We look among 11 crystals of space group Cm that contain arsenic for a band gap of 0.743 eV, within 0.050 eV. The band gap is computed for a single candidate at a time, using PBEsol in GPAW 26.7.0. For each candidate, the table shows its known mean atomic mass.

```
candidate	mean atomic mass (u)
In3SbAsP	95.35
Al5InAs2P4	43.62
Ga2In2SbAs3	89.45
Al2InAs2P	58.27
Al3Ga2InAs3P3	54.41
Al6SbAsP4	40.21
CdGeAs2	83.72
TaReAs3	118.39
Ta3NbV2AsP5	80.62
Al5In3Sb4As2P2	73.64
SbAs3Te5Se	106.35
```

A rule of thumb guides the next pick. In earlier results for crystals of space group Cm that contain arsenic, those with a higher mean atomic mass mostly have a smaller band gap.

1. For Al3Ga2InAs3P3, the first candidate, the band gap is 1.284 eV.
2. The result is above the target. We turn to a crystal with a higher mean atomic mass: Al5In3Sb4As2P2, at 73.64 u. Its result is 0.495 eV.
3. Fitting a straight line to the last two results gives a mean atomic mass of about 67.60 u. So Al2InAs2P is next, at 58.27 u. Its result is 1.200 eV.

So the search comes up empty. The wanted mean atomic mass should sit between 58.27 u and 73.64 u. That follows from the results so far and from the rule that guided the search. But none of the remaining candidates lies in that range. The closest was Al5In3Sb4As2P2, with 0.495 eV.